### Finding the strain along [001] under uniaxial stress that gives PdPtTe2 (Pmmm) a chosen volume per atom

The aim is to set the strain along [001] under uniaxial stress so that PdPtTe2 (Pmmm) reaches a volume per atom of 26.23 Å³, to within 0.01 Å³. Calculations with PBEsol in VASP 6.6.1 are used for this. The available settings are -1.5, 0, +1.5 and +3 %. No others can be run.

To begin, we take 0 %. This yields 26.32 Å³. That is too high. One run cannot show which way to go, so we try a second setting, at -1.5 %. It gives 26.39 Å³. A linear estimate from the last two points puts the target near +1.9 %. We run at +1.5 %, the closest setting on offer, and get 26.23 Å³. This meets the target of 26.23 Å³. We stop here.

Here are all the runs from this section, listed in the order they were made.

```
strain (%)  volume per atom (Å³)
0                          26.32
-1.5                       26.39
1.5                        26.23
```